On the share of Cd replaced by Zn required for a given density of CdSe (wurtzite)

To find the share of Cd replaced by Zn at which CdSe (wurtzite) has a density of 5.608 g/cm³ (within 0.008 g/cm³), I ran a series of PBEsol calculations in Quantum ESPRESSO. Please keep in mind that only 0, 25, 50, 75 and 100 % can be computed. Intermediate settings are not accessible.

At 100 %, the calculation gives 5.374 g/cm³. Since the starting point was an extreme setting and the result was too low, the search can only move in one direction. The next candidate is 75 %, and it yields 5.460 g/cm³. A straight line through the last two runs reaches the target at about 32 %. The nearest available setting is 25 %, which gave 5.588 g/cm³. Still short of the target, though moving the right way. A run further along, at 0 %, gave 5.626 g/cm³. The search ends without a suitable setting. The target of 5.608 g/cm³ lies between the results for 0 % and 25 %, which are neighbouring settings, but neither result falls within the tolerance. The closer of the two is 0 %, with 5.626 g/cm³. A linear interpolation between the two results reaches the target at roughly 12 %.